## Screening films that contain oxygen for electron affinity

Calculations with WC in SIESTA 5.4.2, carried out for one candidate at a time, are used to find which of 12 films that contain oxygen has an electron affinity of 2.083 eV within 0.100 eV.

The table below lists the mean nearest-neighbour distance of each candidate, taken from earlier calculations.

```
candidate	crystal structure	film	mean nearest-neighbour distance (Å)
LaNbO4(001)	I4_1/a	8.6 Å	1.96
NbBO4(110)	I4_1/amd	4.4 Å	1.59
MgZn3O4(10-10)	–	11 Å, Mg at the surface	1.94
LaVO4(100)	I4_1/amd	3.8 Å	1.83
Sr2SnO4(110)	Cmce	5.2 Å	2.14
HfTiSeO3(001)	–	7 Å, Se at the surface	2.04
GeSnO4(100)	Cmmm	12.9 Å	1.93
In2O3(0001)	R-3c	4.9 Å	2.05
LaOF(11-20)	R-3m	8.0 Å	2.36
YVO4(110)	I4_1/amd	10.1 Å	1.80
WPbO4(001)	I4_1/a	11.9 Å	1.92
Mg3Ge2O5(001)	–	10 Å, Ge at the surface	2.08
```

Earlier results for films that contain oxygen show that those with a larger mean nearest-neighbour distance mostly have a smaller electron affinity. This trend guides the choice of candidates.

MgZn3O4(10-10) is taken first and gives 3.782 eV.

A result above the target calls for a crystal with a larger mean nearest-neighbour distance. The next candidate, Sr2SnO4(110) (2.14 Å), gives 2.131 eV.

The target of 2.083 eV is reached by Sr2SnO4(110), with 2.131 eV, after two runs.